## Searching crystals that contain magnesium for a chosen effective electron mass

The task is to pick from 9 crystals that contain magnesium the one whose effective electron mass is 0.177 mₑ, to within 0.010 mₑ. Each candidate in turn is calculated with PBE, using the unnamed plane-wave code.

Each candidate's minimum direct gap, taken from earlier calculations:

| candidate | minimum direct gap (eV) |
|---|---|
| Mg2SiGeO6 (R3) | 4.555 |
| CaMgGe (half-Heusler) | 1.175 |
| MgZn4CdO6 (Cm) | 0.812 |
| MgZnCd4Te6 (Cm) | 0.842 |
| Mg2TeSe (P-6m2) | 1.271 |
| MgCd4Te4S (Cm) | 0.806 |
| Mg4SiGeSn2O12 (R3) | 2.712 |
| MgCdSn2O6 (R3) | 1.738 |
| MgZn7O8 (Pm) | 0.982 |

Among crystals that contain magnesium, those with a larger minimum direct gap mostly have a larger effective electron mass, according to earlier results. The search follows this.

MgZn4CdO6 is tried first. Its effective electron mass is 0.159 mₑ. That is too low. So we take a crystal with a larger minimum direct gap: MgZn7O8, at 0.982 eV. It gives 0.173 mₑ. That matches the target of 0.177 mₑ. The search ends here.